How we set the formation energy of Y2O3 (R-3c) by changing the share of Y replaced by Ga

The question was at which share of Y replaced by Ga the formation energy of Y2O3 (R-3c) would reach -2.13 eV/atom, within 0.08 eV/atom, and we answered it with PBEsol calculations in Quantum ESPRESSO. Only the settings 0, 25, 50, 75 and 100 % are admissible for the calculations.

Our first try was at 75 %, which came out at -2.31 eV/atom. The value was below the target, but a single point did not show the direction, so we tried 50 % next and got -2.78 eV/atom. The result moved away from the target, so 100 %, on the other side, came next. It gave -1.93 eV/atom. We ran out of settings without a match. The neighbouring settings 75 % and 100 % bracketed -2.13 eV/atom, yet both results missed the tolerance. Of the two, 75 % came closest, at -2.31 eV/atom. Drawing a straight line between them put the target at roughly 87 %.